For Li2NbBiO6 (R3), the biaxial strain in the (0001) plane is sought at which the density comes to 6.32 g/cm³, within 0.01 g/cm³. Each run is a calculation with PBEsol in VASP 6.6.1. The set of settings at which calculations were possible is limited to -1.5, -1, -0.5 and 0 %.

A first run is made at 0 %, giving 6.20 g/cm³. Given that the present result is too low, and given that stretching a crystal usually lowers its density, the appropriate next setting is -1 %. It gives 6.29 g/cm³. The last two results, joined by a straight line, indicate a setting of about -1.33 %. The next run uses the closest available value, -1.5 %, and gives 6.33 g/cm³. This value meets the target of 6.32 g/cm³ within the tolerance, so no further runs are required.